Question: which of these 12 crystals of two elements reaches a band gap of 6.29 eV, within 0.20 eV? We answer it with B3LYP in the unnamed plane-wave code, one candidate per run. The structures used here come from an earlier relaxation with PBEsol, which is another method.

For every candidate, the mean atomic mass is known in advance. Here it is.

| candidate | structure | mean atomic mass (u) |
|---|---|---|
| ZnS | R3m | 48.7 |
| V3As | Pm-3n | 56.9 |
| WO3 | P6/mmm | 58.0 |
| ZrO2 | I4_1/amd | 41.1 |
| Si3N4 | I-43d | 20.0 |
| TiO2 | Pnma | 26.6 |
| ZrO2 | Pnma | 41.1 |
| PbSe | rock salt | 143.1 |
| GeTe | rock salt | 100.1 |
| PbS | rock salt | 119.6 |
| ZnS | zinc blende | 48.7 |
| ZnS | P6_3mc | 48.7 |

We use a trend from earlier results. In crystals of two elements, a higher mean atomic mass usually comes with a smaller band gap.

Candidate 1 is GeTe. We get a band gap of 0.87 eV. The result is too low. Next comes a crystal with a lower mean atomic mass. We take Si3N4 (20.0 u) and get 6.09 eV. This matches the target of 6.29 eV. The search ends here.